At which biaxial strain in the (001) plane does MnO2 (P4_2nm) attain a density of 5.231 g/cm³ within 0.010 g/cm³? I address this question with PBE in VASP. The settings available to me were -2, -1, 0, +1 and +2 %, and I have no results in between.

I start at 0 % and obtain 5.107 g/cm³. At this point my result was too low. It is known that stretching a crystal usually lowers its density, so the next setting I chose was -1 %, and it yielded 5.170 g/cm³. A linear estimate from the last two points gives about -2.0 %. I therefore run at -2 %, the nearest available setting, and get 5.234 g/cm³. The result agrees with 5.231 g/cm³ within the tolerance, which concluded the search. In total I made three runs.